**The biaxial strain in the (0001) plane needed for a given volume per atom of Si2GeSn (P31m)**

The aim is a volume per atom of 24.355 Å³ for Si2GeSn (P31m), within 0.050 Å³, by changing the biaxial strain in the (0001) plane. Each setting was calculated with SevenNet-0, using SevenNet 0.13.0. One thing to be aware of is that the setting cannot be varied freely. Runs are possible at -3, -2, -1 and 0 % and at no other values.

I started at 0 %, which gives 24.697 Å³. The current result is too high, and stretching a crystal usually gives it more volume. Putting those two together, the next setting to try was -2 %. It gave 24.041 Å³. From the last two runs, a linear estimate gives about -1.0 %. Taking the nearest available setting, -1 %, the result is 24.367 Å³. Since this is within the tolerance, the search is finished, with three runs in total.

If it helps, this table lists each run from the first to the last.

| strain (%) | volume per atom (Å³) |
|---|---|
| 0 | 24.697 |
| -2 | 24.041 |
| -1 | 24.367 |